This search looked for the strain along [010] under uniaxial stress that brought the band gap of ZrHfTi2O8 (C222) to 2.20 eV, with a tolerance of 0.01 eV, using PBEsol in VASP. Only the settings -2, -1, 0, +1 and +2 % were available for the runs.

Starting at 0 %, the calculated value was 2.24 eV. The result was too high. With only one point, the direction was unknown, so +1 % was tried next, and it gave 2.28 eV.

A straight line through the last two runs reached the target at about −1.0 %. The nearest setting available was −1 %, which gave 2.20 eV. With the result within the tolerance around the target of 2.20 eV, the search was complete after three runs.